**Search for the pressure that yields a specified density in ScTaSn2O6 (Fm-3m)**

Calculations with PBEsol, performed in GPAW 26.7.0, are used to find the pressure that brings the density of ScTaSn2O6 (Fm-3m) to 7.75 g/cm³ within 0.04 g/cm³. The set of settings for which runs are possible is limited to 0, 5, 10 and 20 GPa.

The initial run is performed at 5 GPa and gives 7.25 g/cm³. Because pressure raises the density, and the current value is too low, the search was moved to 20 GPa. There, 7.76 g/cm³ was obtained. This result meets the target within the tolerance. The search was accordingly concluded, two runs having been made in all. The setting that would give exactly 7.75 g/cm³ is estimated by interpolation to be about 19.71 GPa.